### Determining the strain along [010] under uniaxial stress needed for a given density of Zr6CN5 (C2/m)

The task is to find the strain along [010] under uniaxial stress at which Zr6CN5 (C2/m) has a density of 7.18 g/cm³, allowing a deviation of 0.01 g/cm³. To do so, we perform calculations with r2SCAN in VASP. The available settings are limited to -2, -1, 0, +1 and +2 %, and the answer must be sought among these.

We begin at 0 % and obtain 7.11 g/cm³. The current value is too low. From physics we expect the following: stretching a crystal usually lowers its density. Following this, we continue with -1 % and obtain 7.15 g/cm³. The last two runs define a straight line, which crosses the target at approximately -1.7 %. At the nearest available setting, -2 %, we obtain 7.19 g/cm³. Since this value is close enough to the target of 7.18 g/cm³, the search is complete. It took three runs.